The task is to find, among 11 crystals that contain gallium, one with a minimum direct gap of 1.51 eV to within 0.10 eV. I run r2SCAN in VASP for one candidate after another.

From earlier calculations I already have the volume per atom for every candidate:

| candidate | volume per atom (Å³) |
|---|---|
| Al5GaP6 (P3m1) | 20.45 |
| Ga5In2As7 (Cm) | 24.29 |
| AlGa2Sb3 (Cm) | 29.08 |
| Al2Ga3As5 (I-4m2) | 22.80 |
| Al2Ga3N5 (R3m) | 11.03 |
| LaGaO3 (R-3c) | 11.83 |
| GaAlN2 (I-42d) | 10.91 |
| Al3Ga2Sb4P (R3m) | 27.33 |
| Ga2SeS2 (Imm2) | 22.88 |
| GaIn5P6 (P3m1) | 24.82 |
| AlGa4InAs6 (P3m1) | 23.72 |

Earlier results for crystals that contain gallium show that those with a larger volume per atom mostly have a smaller value of minimum direct gap. I use this to choose the next candidate.

1. I start with Ga5In2As7, which gives 0.51 eV.
2. Too low, so I move to a smaller volume per atom and pick Al5GaP6 (20.45 Å³). The result is 2.62 eV.
3. The straight line through the last two results crosses the target at a volume per atom near 22.47 Å³. The nearest candidate still open is Al2Ga3As5, with 22.80 Å³, and its result is 1.46 eV.

With this crystal the search is complete after three runs.